Matching a wanted volume per atom within crystals that contain hydrogen

We seek a crystal among 10 crystals that contain hydrogen with a volume per atom of 9.48 Å³, within 0.90 Å³. The volume per atom is computed for one candidate at a time. The calculations use PBE in VASP.

For every candidate, the mean atomic mass is already known. It is listed below.

\begin{tabular}{lrr}
\hline
candidate & structure & mean atomic mass (u) \\
\hline
Tl3Ge2H & P6/mmm & 127 \\
Cs2H & P6/mmm & 89 \\
NaCuH2 & P-6m2 & 22 \\
SnH2Br2 & I4/mmm & 56 \\
Al2H & R3m & 18 \\
Ge3BiH4 & Pm-3m & 54 \\
SnH2 & I4\_1/amd & 40 \\
LuH3 & Cu3Au type & 44 \\
HgH5 & P6/mmm & 34 \\
BaH4Br2O2 & C2/c & 37 \\
\hline
\end{tabular}

Earlier results for crystals that contain hydrogen show a pattern. Those with a higher mean atomic mass mostly have a larger volume per atom. This guides the choice.

First candidate: BaH4Br2O2, with a volume per atom of 16.62 Å³. Too high. The next candidate needs a lower mean atomic mass. We take NaCuH2, at 22 u. The result is 10.01 Å³. This matches the target of 9.48 Å³. The crystal sought is found after two runs.